The task was to find, among 12 crystals of four elements, one whose effective electron mass was 0.469 mₑ within 0.030 mₑ. Candidates were calculated one at a time with PBEsol in ABINIT. Structural relaxation had been done separately, with PBE. Each candidate's band gap, taken from earlier calculations, is given in the table.

| candidate | structure | band gap (eV) |
|---|---|---|
| SiGe2SnO8 | Cmm2 | 1.3 |
| BaSrHf2O6 | Fm-3m | 3.6 |
| SnPbTeS | Pm | 0.4 |
| Mg2ZnSe2S | I-4m2 | 1.9 |
| Be2InN2Cl | P-6m2 | 0.8 |
| Rb4BrClF2 | P4/m | 3.6 |
| ZnCd2Se2S | I-4m2 | 0.6 |
| Ba2ScTaO6 | Amm2 | 1.5 |
| Ga5InAs3P3 | P3m1 | 0.4 |
| Sr2CaMgF8 | I4/mmm | 6.0 |
| AlGaInP3 | P3m1 | 0.9 |
| YBe2N2Cl | P-6m2 | 1.0 |

Among crystals of four elements, earlier results had shown that the effective electron mass was mostly larger where the band gap was larger. We used this to pick candidates.

First, SiGe2SnO8 was calculated and gave 0.231 mₑ. To bring the value up, we picked Mg2ZnSe2S, with a larger band gap of 1.9 eV, and obtained 0.170 mₑ. The result for Mg2ZnSe2S moved away from the target, against the rule of thumb, so the band gap was not all that counted. The search went on. Since the result was too low, we chose BaSrHf2O6, with a larger band gap of 3.6 eV. It gave 0.471 mₑ. This was the crystal the search had been looking for, found after three runs.